# Tuning the lattice parameter a of SrLi2SnS4 (I-42m) by pressure

I wanted to find the pressure at which SrLi2SnS4 (I-42m) had a lattice parameter a of 6.55 Å, to within 0.01 Å, and ran PBEsol calculations in the unnamed plane-wave code to find it. I was limited to runs at 0, 1, 2 and 3 GPa, so no intermediate settings were tried.

The starting point was 2 GPa, and the run there gave 6.58 Å. The result so far was too high, and pressure usually shortens the lattice parameters. That pointed to 3 GPa as the next setting, which gave 6.55 Å. With that run inside the tolerance, the search was complete after two runs.